This search concerns LiCl (rock salt): which share of Cl replaced by H gives a maximum zone-centre vibration frequency of 528 cm⁻¹, within 40 cm⁻¹? Each run is a PET-OMAD-S calculation in UPET 0.3.1. Only the settings 0, 25, 75 and 100 % are available, so the search is limited to these values.

First setting: 75 %. Result: 724 cm⁻¹. That is too high. One run does not show which way to go, so a second run follows at 100 %. It gives 986 cm⁻¹. The value moved away from the target, so we turn around and try 25 %. The result is 537 cm⁻¹. This is within the tolerance, so the search ends here.